The search looks among 13 films that contain nitrogen for one with an ionisation energy of 3.9 eV, within 0.1 eV. Each candidate is calculated in turn with LDA in VASP 6.6.1. Structure relaxation was done earlier, with PBEsol.

Earlier calculations give the band gap of each candidate. The table below lists them.

| candidate | crystal structure | film | band gap (eV) |
|---|---|---|---|
| ScN(110) | rock salt | 9.5 Å | 0.3 |
| Al5InN6(010) | C2/m | 13.3 Å | 0.4 |
| CdCN2(110) | I-42d | 6.9 Å | 2.5 |
| ScAlN2(11-20) | P3m1 | 6.7 Å | 2.2 |
| ScGaN2(11-20) | P3m1 | 5.0 Å | 1.5 |
| Al3GaIn2N6(10-10) | – | 9 Å, In at the surface | 1.2 |
| AlBN2(11-20) | P3m1 | 4.3 Å | 1.8 |
| Ca2ZnN2(110) | I4/mmm | 10.0 Å | 0.9 |
| AlGaPN(11-20) | P3m1 | 7.0 Å | 1.0 |
| Ga5In3Bi2N10(11-20) | – | 8 Å, Bi at the surface | 1.4 |
| YSc3InN5(110) | I4mm | 9.2 Å | 0.6 |
| Sc2InN3(110) | I4/mmm | 4.5 Å | 1.0 |
| Ge2SiN4(010) | P2_1/m | 6.0 Å | 1.4 |

Earlier results for films that contain nitrogen suggest a rule. A larger band gap mostly comes with a higher ionisation energy. Candidates were chosen with this in mind.

1. The search begins with Sc2InN3(110), which gives 4.3 eV.
2. The value is too high. The search moves to a smaller band gap. Ca2ZnN2(110), with 0.9 eV, gives 3.9 eV.

This crystal is the one sought. The search needed two runs in total.